## Screening of films with (010) faces that contain sulfur for a target minimum direct gap

For 10 films with (010) faces that contain sulfur, the minimum direct gap is computed one by one with PBE using GPAW 26.7.0, until a value of 2.540 eV within 0.070 eV is found. The mean nearest-neighbour distance of each candidate is known from earlier calculations and is listed in the following table.

| candidate | crystal structure | film | mean nearest-neighbour distance (Å) |
|---|---|---|---|
| Zn2BeTeS2(010) | Imm2 | 5.9 Å | 2.29 |
| CuAgS(010) | Cmcm | 10.3 Å | 2.29 |
| Ga2S3(010) | Cc | 6.6 Å | 2.28 |
| ZrTiS4(010) | P2_1/m | 3.7 Å | 2.32 |
| NaBiS2(010) | Fdd2 | 8.8 Å | 2.67 |
| Li4SiGeS6(010) | Cm | 5.9 Å | 2.24 |
| InCuSeS(010) | Cc | 12.1 Å | 2.38 |
| Pb5SeS4(010) | C2/m | 6.4 Å | 2.75 |
| Ge5Te4S(010) | Cm | 6.2 Å | 2.61 |
| ScInS3(010) | Cm | 3.8 Å | 2.43 |

For films with (010) faces that contain sulfur, a smaller minimum direct gap has mostly been found together with a larger mean nearest-neighbour distance in earlier results, and candidates are chosen on this basis. A first calculation is made for NaBiS2(010), giving 1.229 eV. As the value lies below the target, ZrTiS4(010) is selected, having a smaller mean nearest-neighbour distance of 2.32 Å. It gives 1.553 eV. Since the result is too low, a smaller mean nearest-neighbour distance is required. The candidate Li4SiGeS6(010) (2.24 Å) gives 2.492 eV. The search is ended here, since this crystal is the one sought. It was found after three runs.